**AlN (wurtzite): setting the strain normal to the plane by changing the biaxial strain in the (0001) plane**

At which biaxial strain in the (0001) plane does the strain normal to the plane of AlN (wurtzite) reach −1.2 %, within 0.1 %? Calculations with PET-MAD-S 1.6+D3(BJ) in UPET 0.3.1 answer this. Only the values -2, -1, +1 and +2 % can be sampled in the calculations.

A first run at −2 % yields 1.1 %. The value so far is too high. We know that a crystal that is stretched in a plane usually gets thinner across it. The next run therefore used +1 %. It gave −0.6 %. From a straight line through the last two points, the target lies at about +2.1 %. The run at +2 % gives −1.2 %. This result lies close enough to the target of −1.2 %. The search stops after three runs.